Biaxial strain in the (001) plane as a control on the volume per atom of AlCuRu2 (Pmn2_1)

The aim here is to find the biaxial strain in the (001) plane at which AlCuRu2 (Pmn2_1) attains a volume per atom of 13.204 Å³, to within 0.040 Å³. The volume per atom is computed with PBEsol in VASP 6.6.1. It should be kept in mind that the calculations were restricted to 0, +1.5, +3 and +4.5 %.

Starting at 0 %, the result is 13.027 Å³. The current value is too low, and the physics offers a clear guide here: stretching a crystal usually gives it more volume. Following this, the search turns to +3 %, where the value is 13.477 Å³. A straight line through the last two runs reaches the target at about +1.2 %. The nearest available setting is +1.5 %, which gives 13.230 Å³. The value falls within the tolerance, and the search stops here, having used three runs.

All runs mentioned in this section appear in the table below, listed chronologically.

```
strain (%)	volume per atom (Å³)
0	13.027
3	13.477
1.5	13.230
```